The question is at which strain along [0001] under uniaxial stress the volume per atom of AlN (wurtzite) reaches 10.46 Å³, within 0.01 Å³. I answer it with MEAM calculations in LAMMPS. I can run the calculations at -1.6, -0.8, 0, +0.8 and +1.6 % and at no other settings.

Starting at 0 %, I get a value of 10.44 Å³. At this point the result is too low, and stretching a crystal usually gives it more volume. That points to +1.6 %, and the run there gives 10.50 Å³.

From the last two runs, a linear estimate gives about +0.53 %. The nearest available setting is +0.8 %, and there I get 10.47 Å³. That result is close enough to 10.46 Å³, and the search ends after three runs.